For AlN (rock salt), the question was at which share of Al replaced by Ti its maximum zone-centre vibration frequency would equal 667.4 cm⁻¹, within 7.0 cm⁻¹. It was answered with PBEsol calculations run in VASP. No runs were possible at settings other than 0, 25, 50, 75 and 100 %.

The starting point was 75 %, where the value came out as 584.6 cm⁻¹. Since the result was too low and a single run did not show the direction, 50 % was tried next. The value there was 642.5 cm⁻¹.

Still short of the target, the search went further in the same direction, to 0 %. The value there was 713.3 cm⁻¹. From the last two runs, a linear estimate placed the target near 32 %. The closest setting that could be used was 25 %, where the value was 671.7 cm⁻¹. That value was close enough to 667.4 cm⁻¹, and the search stopped there, having taken four runs.